In this protocol the pressure is varied until the minimum direct gap of Ga3InSe2S2 (P3m1), calculated with PBE+D3(BJ) in VASP, matches 0.995 eV within 0.005 eV. Within the present set of calculations, the setting can take only the values 0, 1, 2, 3 and 4 GPa, and values in between are not accessible.

The search opens with a run at 0 GPa, which gives 0.984 eV. The extreme setting used in the first run produced a value that was too low, which leaves only one side of the range open. The run with 2 GPa follows and gives 1.032 eV. The target lies between the results at 0 GPa and 2 GPa, so the next run is made at 1 GPa, between these two settings. It gives 0.996 eV. That is close enough to the target, so the search stops at this point, having taken three runs.